## Finding the strain along [0001] under uniaxial stress that gives Si7GeSnC7 (P3m1) the wanted transverse strain

We look for the strain along [0001] under uniaxial stress at which Si7GeSnC7 (P3m1) has a transverse strain of -0.238 %, within 0.020 %, and run GFN1-xTB calculations in tblite 0.8.0 to find it. We can run the calculations only at -1, -0.5, +0.5 and +1 %.

Starting at -0.5 %, we obtain 0.132 %.

So far the result is too high. We know that a crystal that is stretched in one direction usually shrinks across it, so the next run uses +1 % and gives -0.231 %. This meets the target of -0.238 % within the tolerance, which ends the search after two runs.